## Looking for the right density among crystals that contain lead

Which of 11 crystals that contain lead has a density of 5.0 g/cm³, within 0.2 g/cm³? We calculate the density with PET-OMat-S in UPET, one candidate at a time. Before starting, here is the mean atomic mass of every candidate:

| candidate | mean atomic mass (u) |
|---|---|
| Cu2PbS2 (I4/mmm) | 79.7 |
| Ba2PbP2 (Cmc2_1) | 108.8 |
| GePb3C2 (P3m1) | 119.7 |
| Y2MnIrPb2 (P-4m2) | 139.9 |
| Ge5SnPb4 (Imm2) | 131.1 |
| K2SnPbI6 (P4/mmm) | 116.6 |
| SiPbP2 (I-42d) | 74.3 |
| GePbP2 (I-42d) | 85.4 |
| Cd3PbS4 (Amm2) | 84.1 |
| Re6GePbC2 (P4/mmm) | 142.1 |
| GePb3Te4 (P4/mmm) | 150.6 |

For crystals that contain lead, a higher mean atomic mass mostly goes with a higher density, according to earlier results. This helps us decide which candidate to try.

Our first run is for GePb3Te4, which gives 7.4 g/cm³.

That is too high, so the next candidate should have a lower mean atomic mass: Ge5SnPb4, with 131.1 u. It gives 6.7 g/cm³.

Fitting a straight line through the last two results, the target lies near a mean atomic mass of 83.7 u. So we try Cd3PbS4, with a mean atomic mass of 84.1 u, and obtain 4.9 g/cm³.

This lies within the tolerance of the target, so we have found our crystal.